## Biaxial strain in the (11-20) plane as a means of setting the volume per atom of Gd2O3 (P-3m1)

This study seeks the biaxial strain in the (11-20) plane that brings the volume per atom of Gd2O3 (P-3m1) to 14.69 Å³, within 0.02 Å³, by means of PET-OMat-S calculations with UPET. The available runs are restricted to settings of -1.6, -0.8, 0, +0.8 and +1.6 %.

An initial calculation at −0.8 % yields 14.35 Å³.

The value obtained so far is too low. Since stretching a crystal usually gives it more volume, the next run used 0 %, which gave 14.47 Å³.

The straight line through the preceding two runs meets the target at roughly +1.47 %. At the nearest available setting, +1.6 %, the result is 14.70 Å³.

This value lies within the tolerance, and the search therefore ends after three runs.

The following table summarises all runs in the order in which they were performed.

```
strain (%)	volume per atom (Å³)
-0.8	14.35
0	14.47
1.6	14.70
```